## A search among crystals that contain arsenic for a chosen Debye temperature

Calculations in VASP with PBEsol give the Debye temperature of one candidate at a time. The search covers 10 crystals that contain arsenic. The target is 245.1 K, within 7.0 K.

The mean nearest-neighbour distance of every candidate is known from earlier calculations. Here they are.

| candidate | mean nearest-neighbour distance (Å) |
|---|---|
| LuAsO4 (I4_1/amd) | 1.79 |
| GdAs (rock salt) | 2.90 |
| Mg6SbAs3 (R-3m) | 2.68 |
| In4As3P (P-43m) | 2.59 |
| In2CdSnAs2P2 (Fmm2) | 2.56 |
| ZrRhAs (half-Heusler) | 2.61 |
| InBAsP (Pmn2_1) | 2.12 |
| Y4AsPSe3 (P-6m2) | 2.79 |
| GaIn3As3P (R3m) | 2.55 |
| GaIn2Sb2As (I-4m2) | 2.66 |

Among crystals that contain arsenic, a larger mean nearest-neighbour distance mostly goes with a lower Debye temperature. Earlier results show this. We use it to pick the next candidate.

We start with Y4AsPSe3. The result is 193.2 K. Below target, so the search turns to a smaller mean nearest-neighbour distance. In4As3P has 2.59 Å and gives 248.1 K. That is close enough to 245.1 K. The search ends after two runs.